We search 12 crystals that contain magnesium for one with a maximum zone-centre phonon frequency without LO shift of 358.01 cm⁻¹ to within 20.00 cm⁻¹, running PBE+D3(BJ) calculations in VASP one candidate at a time.

The table below lists the mean nearest-neighbour distance for every candidate, taken from earlier calculations.

| candidate | mean nearest-neighbour distance (Å) |
|---|---|
| MgB2H8 (P-3m1) | 1.27 |
| MgAg (CsCl type) | 2.83 |
| MgCdCl4 (C2/m) | 2.54 |
| Mg2CdCl6 (C2/m) | 2.52 |
| MgF2 (CdI2 type) | 2.01 |
| MgGeN2 (P3m1) | 1.88 |
| Mg2Si (antifluorite) | 2.71 |
| MgCuO2 (P4/mmm) | 2.00 |
| MgCl2 (fluorite) | 2.72 |
| Mg2AsCl (R3m) | 2.52 |
| MgZnO2 (Pmma) | 2.00 |
| Mg2Ge (antifluorite) | 2.74 |

In earlier results for crystals that contain magnesium, mean nearest-neighbour distance and maximum zone-centre phonon frequency without LO shift mostly move in opposite directions: a larger mean nearest-neighbour distance tends to mean a lower maximum zone-centre phonon frequency without LO shift.

We start with MgGeN2, whose maximum zone-centre phonon frequency without LO shift comes out as 808.57 cm⁻¹. Too high. We move to MgF2, whose mean nearest-neighbour distance is larger at 2.01 Å, and get 403.08 cm⁻¹. With the result above the target, the next choice is Mg2CdCl6, which has a larger mean nearest-neighbour distance of 2.52 Å. Its result is 347.81 cm⁻¹. This is close enough, so the search ends with this crystal after three runs.